Finding the pressure that sets the volume per atom of AlPO4 (P3_121)

This search looks for the pressure at which the volume per atom of AlPO4 (P3_121) comes to 11.477 Å³, within 0.200 Å³. Each run uses PBEsol in VASP. Only the values 0, 5, 10 and 15 GPa can be sampled in the calculations.

At 0 GPa, the first run gives 13.201 Å³.

The last value was too high. It is known that pressure lowers the volume per atom. This points to 5 GPa as the next setting. The run gave 11.566 Å³. This is within the tolerance of the target. The search ends here.